This section searches 13 crystals of four elements for a longitudinal speed of sound of 5.6 km/s within 0.2 km/s, calculating one candidate at a time with PET-OMAD-S in UPET. The following table lists the candidates together with their mean nearest-neighbour distance, taken from earlier calculations.

| candidate | mean nearest-neighbour distance (Å) |
|---|---|
| Al6As2PN3 (P31m) | 2.04 |
| AlGaInAs3 (P3m1) | 2.49 |
| Zr3WSi5Ge3 (P2) | 2.64 |
| HfNiRuSi2 (I-4m2) | 2.43 |
| YSc2AlN4 (C2/m) | 2.19 |
| Pt6SiGeSn (P-6) | 2.51 |
| Al2Ga2SbN3 (Pm) | 1.97 |
| Al2BAsP2 (I-4m2) | 2.23 |
| GaIn4BSb6 (Cm) | 2.62 |
| AlGaCu2Te4 (I-4) | 2.58 |
| Zr2HfC2N (P3m1) | 2.28 |
| Al4SbAs2N (Pmm2) | 2.30 |
| HfSi2SnO8 (Cmmm) | 1.84 |

The selection relies on a trend found earlier for crystals of four elements: a larger mean nearest-neighbour distance mostly accompanies a lower longitudinal speed of sound.

The first calculation, for Al6As2PN3, yields a longitudinal speed of sound of 6.8 km/s. Being above the target, the result points to a crystal with a larger mean nearest-neighbour distance. For Al2BAsP2, with 2.23 Å, the calculation gives 7.2 km/s. The result for Al2BAsP2 moved away from the target, contrary to the rule of thumb, so the mean nearest-neighbour distance alone does not determine the outcome. The search continues. Since the value is too high, the search moves to a larger mean nearest-neighbour distance and takes AlGaInAs3 (2.49 Å), which yields 4.5 km/s. A straight line through the two latest results reaches the target at a mean nearest-neighbour distance near 2.38 Å. With 2.43 Å, HfNiRuSi2 is the nearest remaining candidate and gives 5.7 km/s. The crystal sought has thereby been found, after four runs in total.